Search for a prescribed effective hole mass among crystals that contain titanium

Using GPAW 26.7.0 with WC, we screen 10 crystals that contain titanium one by one for an effective hole mass of 1.46 mₑ within 0.04 mₑ. All crystal structures had been relaxed with PBEsol prior to these calculations.

The band gap of each candidate is known from earlier calculations, as listed below.

| candidate | band gap (eV) |
|---|---|
| Li4Ti2SiPbO10 (P-4m2) | 1.851 |
| Ti3SnSe8 (P-4) | 0.858 |
| Li4Ti2SiGeO10 (P-4m2) | 3.469 |
| TiSnPb2O6 (P4mm) | 1.659 |
| Li4Ti2SiSnO10 (P-4m2) | 3.261 |
| TiO2 (Pbcn) | 2.642 |
| SrTi2PbO6 (I4mm) | 1.937 |
| HfTiSn2O8 (C2/m) | 2.016 |
| HfTi3O8 (Cmmm) | 1.981 |
| TiSeS (I2_12_12_1) | 0.918 |

Guided by earlier results, in which crystals that contain titanium with a larger band gap mostly show a larger effective hole mass, the search proceeds accordingly.

For Li4Ti2SiGeO10, the first candidate, the effective hole mass is 1.51 mₑ. Too high. A smaller band gap is needed, so TiO2 (band gap 2.642 eV) is calculated, giving 1.48 mₑ. This crystal meets the target of 1.46 mₑ, ending the search after two runs.